Matching a wanted electron affinity within films with (110) faces that contain iodine

Among 14 films with (110) faces that contain iodine, we look for one with an electron affinity of 2.733 eV, within 0.100 eV. Each candidate is calculated in turn with PBEsol in GPAW. The table lists the mean nearest-neighbour distance of every candidate, taken from earlier calculations.

| candidate | crystal structure | film | mean nearest-neighbour distance (Å) |
|---|---|---|---|
| CuI(110) | zinc blende | 6.3 Å | 2.5410 |
| Cs2NaScI6(110) | Fm-3m | 8.4 Å | 3.0786 |
| NaI(110) | rock salt | 11.3 Å | 3.1269 |
| Li3ICl2(110) | I4/mmm | 13.7 Å | 2.5221 |
| CsI(110) | CsCl type | 15.9 Å | 3.8740 |
| Na3Ag2I5(110) | – | 11 Å, Ag at the surface | 2.9793 |
| Cs3I2Br(110) | P4/mmm | 12.5 Å | 3.7302 |
| Na3Li2I5(110) | – | 11 Å, Li at the surface | 2.9900 |
| Cs5I2Cl3(110) | – | 14 Å, I at the surface | 3.5301 |
| CuTe2I(110) | P2_1/c | 8.0 Å | 2.5191 |
| LiI(110) | rock salt | 6.3 Å | 2.8772 |
| AgAsPI(110) | Pmm2 | 5.5 Å | 2.4094 |
| RbI(110) | CsCl type | 9.2 Å | 3.7345 |
| Cs2RbI3(110) | I4/mmm | 11.3 Å | 3.6898 |

Among films with (110) faces that contain iodine, a larger mean nearest-neighbour distance has mostly gone with a smaller electron affinity in earlier results, and the search uses this.

The calculation for Na3Ag2I5(110), the first candidate, gives 4.527 eV. Since the value exceeds the target, Cs2RbI3(110) follows, with a larger mean nearest-neighbour distance of 3.6898 Å. It yields 1.587 eV. Based on a straight line through the last two values, the target lies at a mean nearest-neighbour distance of approximately 3.4128 Å. The closest candidate not yet calculated is Cs5I2Cl3(110), at 3.5301 Å, and its result is 1.732 eV. The result is below the target. We turn to NaI(110), whose mean nearest-neighbour distance is smaller at 3.1269 Å, and obtain 2.370 eV. The last value is too low. A smaller mean nearest-neighbour distance points to Na3Li2I5(110), at 2.9900 Å, which gives 2.758 eV. Its value matches the target of 2.733 eV within the tolerance, so this is the crystal the search looked for.